Which of 10 crystals of three elements has a volume per atom of 16.0 Å³, within 0.4 Å³? We calculate the volume per atom for one candidate at a time with PBEsol in VASP.

Each candidate's mean atomic mass is known in advance, as the following table shows.

| candidate | structure | mean atomic mass (u) |
|---|---|---|
| MoSO6 | P2_1/m | 28.0 |
| YPS4 | I-4 | 41.4 |
| NaPtGe3 | I4mm | 87.2 |
| Li2CdAg3 | P-3m1 | 75.0 |
| AlNiCu2 | R-3m | 53.2 |
| TaV2C3 | P-6m2 | 53.1 |
| Ge4Te3Se | Pm-3m | 94.0 |
| NbSiC2 | P-3m1 | 36.3 |
| GaAuO2 | P6_3/mmc | 74.7 |
| Cu2Ag7Sn3 | P3m1 | 103.2 |

Earlier work on crystals of three elements suggests a helpful rule for them: where the mean atomic mass is higher, the volume per atom is mostly larger as well. This guides the choice.

1. The first candidate is Ge4Te3Se, with a volume per atom of 24.7 Å³.
2. With the result above the target, we try TaV2C3, whose mean atomic mass of 53.1 u is lower. Its result is 11.3 Å³.
3. A straight line through the last two results puts the target at a mean atomic mass of about 67.4 u. Of the remaining candidates, GaAuO2 (74.7 u) comes closest, and it gives 12.0 Å³.
4. Since the result is below the target, the next candidate should have a higher mean atomic mass. We pick NaPtGe3 (87.2 u), which gives 19.7 Å³.
5. From a linear estimate based on the last two results, the target lies at a mean atomic mass of about 81.2 u. Among those left, Li2CdAg3 is nearest (75.0 u) and gives 16.2 Å³.

That makes it the crystal the search was after, and it ends after five runs.